Among 10 crystals of space group P3m1 that contain sulfur, one with a mean nearest-neighbour distance of 2.4192 Å, within 0.0060 Å, was to be found. Candidates were calculated one at a time with PBE+D3(BJ) in GPAW.

The mean atomic mass is already known for every candidate and is listed below:

| candidate | mean atomic mass (u) |
|---|---|
| Nb2Mo2SeS7 | 56.8 |
| ZrTi2Se2S4 | 52.6 |
| Pt4Te3Se2S3 | 118.1 |
| Nb2VWS8 | 56.4 |
| ZrTiS4 | 44.6 |
| Li4Ga4Se7S | 55.7 |
| Hf2TiSe3S3 | 82.0 |
| Ga8SeS7 | 53.8 |
| ReSnSeS3 | 80.0 |
| Sn4SeS7 | 64.9 |

For crystals of space group P3m1 that contain sulfur, a higher mean atomic mass has been found in earlier results to go mostly with a larger mean nearest-neighbour distance. The choice was guided by this.

A value of 2.3712 Å was obtained for Ga8SeS7, the first candidate.

Too low a result was obtained, and the next candidate, Sn4SeS7, was picked for its higher mean atomic mass of 64.9 u. Its result is 2.5942 Å.

By a linear estimate through the last two results, the target lies at a mean atomic mass of about 56.2 u. Among the remaining candidates, Nb2VWS8 is closest, at 56.4 u, and gave 2.4226 Å.

The tolerance is met, so this is the crystal that was being looked for.